### Mean nearest-neighbour distance as the selection criterion among crystals that contain lithium

The target was a mean nearest-neighbour distance of 2.71 Å, within 0.03 Å, among 8 crystals that contain lithium. Calculations used AM05 in Quantum ESPRESSO, one candidate at a time.

Known values of the mean atomic mass for the candidates were as follows.

```
candidate          mean atomic mass (u)
Li2InPb (Heusler)                 83.97
Li8S3O (Pm-3m)                    13.97
LiNbO3 (P4mm)                     29.57
LiAg (CsCl type)                  57.41
LiPt (CsCl type)                 101.01
BaLiP (P-6m2)                     58.41
Li8SO3 (Pm-3m)                    11.30
BaLiSb (P-6m2)                    88.68
```

For crystals that contain lithium, earlier results indicated that the mean nearest-neighbour distance was mostly larger when the mean atomic mass was higher. Candidates were picked on that basis.

For BaLiSb, the first candidate, the result was 3.05 Å. Above target, so the search moved to a lower mean atomic mass: BaLiP (58.41 u) gave 2.81 Å. The result lay above the target. The next candidate, LiAg, had a lower mean atomic mass (57.41 u) and gave 2.70 Å. The match was found here, after three runs.